Using GPAW 26.7.0 with HSE06@PBE, we search for the pressure that brings the band gap of ZnSnO2 (P4mm) to 2.18 eV within 0.02 eV. Structures were relaxed beforehand with PBE+D3(BJ). The accessible settings are restricted to 0, 0.5, 1, 1.5 and 2 GPa.

At 2 GPa, the result is 1.72 eV. The first run, at an extreme setting, gave a value too low, so only settings on one side remain. 1.5 GPa is next and gives 1.82 eV.

The last two results, joined by a straight line, meet the target near -0.30 GPa. At 0 GPa, the closest available setting, the value is 2.17 eV. With this result within tolerance, the search for 2.18 eV ends.